On the share of Cl replaced by I needed for a given mean nearest-neighbour distance in Cr2Br3Cl3 (single layer)

The question here is the share of Cl replaced by I at which Cr2Br3Cl3 (single layer) attains a mean nearest-neighbour distance of 2.4923 Å, within 0.0100 Å, and it is answered by calculations with PBE in GPAW 26.7.0. Runs could be performed at 0, 33.3, 66.7 and 100 % and at no other settings.

A first calculation at 66.7 % gives 2.5194 Å. Since the value is too high and a single run gives no direction, a second one follows at 33.3 %, yielding 2.4684 Å. The search therefore ends without a match. Its closest result is 2.4684 Å, obtained with 33.3 %. The target of 2.4923 Å lies between the results for 33.3 % and 66.7 %, and a straight line through them would reach it at roughly 49 %.